Goal: among 11 crystals of three elements, find one whose density is 5.4 g/cm³ within 0.3 g/cm³. Method: PBE calculations in VASP, one candidate after another.

The table below lists the mean atomic mass of each candidate, which is already known.

```
candidate  structure  mean atomic mass (u)
CrAu3P         Pm-3m                 134.8
GeSnTe3           P1                 114.8
Mg2CdSe3         P-1                  66.3
LiZn3F2         R-3m                  40.2
Mg3Sn3N     P6_3/mcm                  63.3
Mg2HfO4       I4/mmm                  41.6
Sc2BSb3       Cmc2_1                  77.7
Al4NiPd3       Im-3m                  60.7
PrIrH2        P4/mmm                  83.8
Sn2TeO3         Immm                  68.8
Be3Se2O        P-3m1                  33.5
```

Among crystals of three elements, a higher mean atomic mass mostly goes with a higher density, as earlier results show. We use this to choose among the candidates.

We start with LiZn3F2, which gives 3.6 g/cm³. The value is short of the target, so a crystal with a higher mean atomic mass comes next. For Al4NiPd3, with 60.7 u, the result is 7.2 g/cm³. Linear estimate from the last two results: mean atomic mass about 50.5 u. The nearest remaining candidate, Mg2HfO4 at 41.6 u, gives 5.3 g/cm³. The value is within the tolerance. This crystal is therefore the one sought, and the search ends after three runs.